We screen 10 crystals of two elements for a density of 5.67 g/cm³, within 0.20 g/cm³, calculating one candidate after another with r2SCAN in the unnamed code. The candidates, with their known mean atomic mass:

| candidate | mean atomic mass (u) |
|---|---|
| WGe (rock salt) | 128 |
| Cr2Be (P6/mmm) | 38 |
| NbSi2 (P6_422) | 50 |
| NaCl (zinc blende) | 29 |
| Al2Pt (I4/mcm) | 83 |
| MoSb2 (P-6m2) | 113 |
| Ga2O3 (corundum) | 37 |
| SrCl2 (fluorite) | 53 |
| SnH2 (cubic Laves) | 40 |
| PbS (Cmc2_1) | 120 |

For crystals of two elements, earlier results show mean atomic masses and densities rising together in most cases, and the choice of candidates follows this.

The search begins with PbS, at 7.17 g/cm³. To lower the result, MoSb2 is chosen for its lower mean atomic mass of 113 u. It gives 7.67 g/cm³. Against the rule of thumb, MoSb2 moved the result away from the target. The mean atomic mass is not all that counts, and the search goes on. To lower the result, Al2Pt is chosen for its lower mean atomic mass of 83 u. It gives 8.59 g/cm³. The result for Al2Pt moved away from the target, against the rule of thumb, so the mean atomic mass does not decide alone. The search continues. Since the value exceeds the target, NbSi2 follows, with a lower mean atomic mass (50 u) and a result of 5.67 g/cm³. This is within tolerance of the target, 5.67 g/cm³, so this crystal is the one sought. The search took four runs.